The question considered here is which of 9 crystals that contain titanium has a formation energy of -1.01 eV/atom, within 0.08 eV/atom. The formation energy is calculated for one candidate at a time with PBE+D3(BJ) in the unnamed plane-wave code.

Earlier calculations provide the mean nearest-neighbour distance for every candidate. These values are given in the following table.

| candidate | mean nearest-neighbour distance (Å) |
|---|---|
| TiPS3 (R-3) | 2.149 |
| TiSeS (R3m) | 2.469 |
| TiO2 (I4_1/amd) | 1.936 |
| TiCl4 (C2/c) | 2.256 |
| Ti2W2Te3S5 (Cm) | 2.483 |
| TiO2 (fluorite) | 2.078 |
| TiPtSe3S (P3m1) | 2.494 |
| TiTe2 (CdI2 type) | 2.748 |
| TiWSeS3 (P3m1) | 2.435 |

Earlier results for crystals that contain titanium show that those with a larger mean nearest-neighbour distance mostly have a higher formation energy. This guides the choice of candidates.

The first calculation concerns TiO2 (fluorite), and the result is -2.81 eV/atom. As the result falls short of the target, the next candidate should have a larger mean nearest-neighbour distance. TiPtSe3S, with 2.494 Å, gives -0.79 eV/atom. The last two results, joined by a straight line, suggest a mean nearest-neighbour distance of about 2.449 Å. Among the candidates not yet calculated, TiWSeS3 (2.435 Å) is closest. It gives -1.02 eV/atom. The calculation for TiWSeS3 gives -1.02 eV/atom, which satisfies the target of -1.01 eV/atom. In all, three runs were made.